**Crystals that contain manganese: selection by Fermi velocity**

The search covers 15 crystals that contain manganese, with the goal of a Fermi velocity of 3.2 ×10⁵ m/s to within 0.2 ×10⁵ m/s. Candidates are calculated one by one with PBE as implemented in GPAW. Earlier calculations give the volume per atom of each candidate, as listed in the following table.

| candidate | structure | volume per atom (Å³) |
|---|---|---|
| NbMn | R-3m | 14.9 |
| MnAuSi | half-Heusler | 18.1 |
| V2Mn | CdI2 type | 12.4 |
| Ti2MnMo | P2/m | 14.6 |
| MnAg2Si | Heusler | 16.3 |
| MnCdO2 | R-3m | 12.4 |
| Mn3Pt | Cu3Au type | 12.1 |
| Mn2ZnCu | P4/mmm | 13.4 |
| MnCoS | half-Heusler | 13.5 |
| VMn2Si | Heusler | 11.4 |
| Mn2WSn | Heusler | 14.1 |
| NbMnB2 | Amm2 | 10.0 |
| Mn2CoNi | P4/mmm | 12.1 |
| MnPdPtRu | Pmmm | 14.4 |
| MnCoNiSi | F-43m | 11.4 |

For crystals that contain manganese, earlier results show a general trend: where the volume per atom is larger, the Fermi velocity is mostly higher. This trend guides the choice.

Starting with NbMn, the search obtains a Fermi velocity of 4.5 ×10⁵ m/s. Since the result is above the target, a crystal with a smaller volume per atom is chosen next. This is MnCoS, whose volume per atom is 13.5 Å³, and its result is 2.2 ×10⁵ m/s. Drawing a straight line through the two most recent results points to a volume per atom near 14.1 Å³. Among the crystals left, Mn2WSn, at 14.1 Å³, is nearest, and its result is 2.8 ×10⁵ m/s. The result lies below the target, so the search turns to Ti2MnMo, whose volume per atom of 14.6 Å³ is larger. Its calculated value is 3.3 ×10⁵ m/s. This is close enough to the target of 3.2 ×10⁵ m/s, and the search among the crystals ends here.